We search among 9 point defects in crystals that contain germanium for one with a substitution energy of 3.4 eV within 0.1 eV, computing one candidate at a time with r2SCAN in VASP 6.6.1. The table below lists the distance to the site's neighbours of each candidate from earlier calculations.

```
candidate,crystal structure,defect,mean distance to neighbours (Å)
SiGe,Cm,"P-doped, cell of 36 atoms",2.391
SiGe5C6,P31m,"P-doped, cell of 36 atoms",2.229
SiGe3O8,Cmmm,"As-doped, cell of 24 atoms",2.422
Ti3Co3SiGe2,P-6,"Ga-doped, cell of 27 atoms",2.493
MgGeP2,I-42d,"Al-doped, cell of 32 atoms",2.353
Si7Ge,P2_1/m,"Ga-doped, cell of 32 atoms",2.392
GeSb2Te4,R-3m,"In-doped, cell of 28 atoms",3.017
GeO2,P4_12_12,"Co-doped, cell of 24 atoms",1.780
GeSn,P3m1,"Sb-doped, cell of 24 atoms",2.854
```

Among point defects in crystals that contain germanium, a larger distance to the site's neighbours has mostly gone together with a lower substitution energy in earlier results, and the search makes use of this.

1. Candidate one is Sb-doped GeSn, which yields 0.3 eV.
2. To raise the result, we pick Ga-doped Ti3Co3SiGe2, whose distance to the site's neighbours is smaller at 2.493 Å. The calculation gives 0.4 eV.
3. This is too low, so we take a crystal with a smaller distance to the site's neighbours next: P-doped SiGe5C6, whose distance to the site's neighbours is 2.229 Å. It gives 2.5 eV.
4. Too low. Next comes Co-doped GeO2, with a smaller distance to the site's neighbours of 1.780 Å. We obtain 3.4 eV.

The result lies within the tolerance. We take this crystal as the answer and end the search.